At which biaxial strain in the (001) plane does the in-plane stress of B4PN3 (Cm) come to -9.648 GPa, within 1.000 GPa? Calculations with PBE in CP2K 2026.2 answer the question. A run is possible at -1.5, -0.75, +0.75 and +1.5 %, and at no setting in between or beyond.

Starting at +0.75 %, the calculation gives 4.695 GPa.

So far the result is too high. Because more stretching needs more tensile stress, the next run uses -1.5 % and obtains -10.267 GPa. This value falls within the tolerance of the target, so the search ends here after two runs.